Using PET-OMat-S in UPET, I calculate the maximum zone-centre phonon frequency without LO shift of 11 crystals that contain tellurium one at a time until one reaches 266.3 cm⁻¹ within 7.0 cm⁻¹. The mean nearest-neighbour distance of each candidate is known from earlier calculations and is listed below.

```
candidate,mean nearest-neighbour distance (Å)
KFeTe2 (C2/c),2.8028
BiSb3Te4Se2 (Cm),2.9759
Bi2SbTe3 (P-3m1),3.2116
LiGa2CuTe4 (I-42m),2.6277
Mg2TeS (P-4m2),2.5816
V2CuAuTe4 (P-6m2),2.5820
NaBiTe2 (P4/mmm),3.1221
NdMo6Te8 (R-3),2.7560
InCuTe2 (P-4m2),2.6704
Ge2SnTe2Se (P3m1),2.8514
InSnTe2 (P4/mmm),3.1761
```

In earlier results for crystals that contain tellurium, the maximum zone-centre phonon frequency without LO shift mostly went down when the mean nearest-neighbour distance went up. This guides the search.

My first run is for InCuTe2, and the result is 168.8 cm⁻¹.

Too low, so I move to a smaller mean nearest-neighbour distance and pick Mg2TeS (2.5816 Å). The result is 291.7 cm⁻¹.

A linear estimate from the last two results gives a mean nearest-neighbour distance of roughly 2.6000 Å. The closest remaining candidate is V2CuAuTe4 (2.5820 Å), which yields 261.7 cm⁻¹.

This is the crystal I was looking for, so the search ends here.